This search sought the share of Se replaced by S giving SnSe2 (I-42d) a mean nearest-neighbour distance of 2.5456 Å, within 0.0070 Å. All runs used r2SCAN with the unnamed code. Runs were possible only at 0, 25, 50, 75 and 100 %.

Run 1 was made at 50 % and gave 2.4595 Å. Since the result was too low and the direction was not yet known, a run at 25 % was added. It returned 2.4831 Å. The last step went the right way but not far enough, so the next run was at 0 %. It gave 2.5479 Å. The tolerance was met at this point, and the search for 2.5456 Å was complete. Interpolating between runs, exactly 2.5456 Å would have been reached at about 0.9 %.

The table below records every run from this study in the order it was carried out.

\begin{tabular}{lr}
\hline
share replaced (\%) & mean nearest-neighbour distance (Å) \\
\hline
50 & 2.4595 \\
25 & 2.4831 \\
0 & 2.5479 \\
\hline
\end{tabular}